I searched 11 crystals that contain hafnium for a density of states near the Fermi level of 0.33 states/eV per atom, allowing 0.01 states/eV per atom either way, calculating one candidate at a time with revPBE in FLEUR. All structures come from an earlier relaxation with PBEsol, and I used them as they were. Here are the candidates with their mean atomic mass, which I had before the search.

| candidate | structure | mean atomic mass (u) |
|---|---|---|
| Zr2HfCN2 | I4mm | 66.8 |
| Zr3HfSi4 | Pm | 70.6 |
| Hf4Al2CN | P-3m1 | 99.2 |
| ZrHfN2 | P4/mmm | 74.4 |
| HfTa3C4 | P4/mmm | 96.2 |
| HfAlTlBi2 | P-4m2 | 165.6 |
| Hf3NbN4 | Cmmm | 85.6 |
| HfMoCN | P3m1 | 75.1 |
| HfWCN | P3m1 | 97.1 |
| Hf2MoCN2 | P3m1 | 82.2 |
| HfC | rock salt | 95.3 |

The choice of candidates follows earlier results for crystals that contain hafnium: there, those whose mean atomic mass is higher mostly have a density of states near the Fermi level that is higher as well. First I calculated HfTa3C4 and got 0.31 states/eV per atom. That is too low, so I moved to a crystal with a higher mean atomic mass: Hf4Al2CN, at 99.2 u. It gave 0.33 states/eV per atom. The value is close enough to 0.33 states/eV per atom, so this crystal is the one I wanted, found after two runs.